Pb5Te2S3 (R-3m): biaxial strain in the (0001) plane required for a target strain normal to the plane

Runs with PBEsol in VASP 6.6.1 are used to locate the biaxial strain in the (0001) plane at which the strain normal to the plane of Pb5Te2S3 (R-3m) equals -1.785 %, within 0.200 %. Available settings for the runs: -1.6, -0.8, +0.8 and +1.6 %. No other values can be run.

First run at -1.6 %: 1.766 %. Value too high at this point. Because a crystal that is stretched in a plane usually gets thinner across it, the correction points toward -0.8 %. Run at -0.8 %: 0.884 %. A linear estimate gives about +1.62 %. Run at +1.6 %, nearest possible: -1.789 %. The target was -1.785 %, and this result is within tolerance. Done.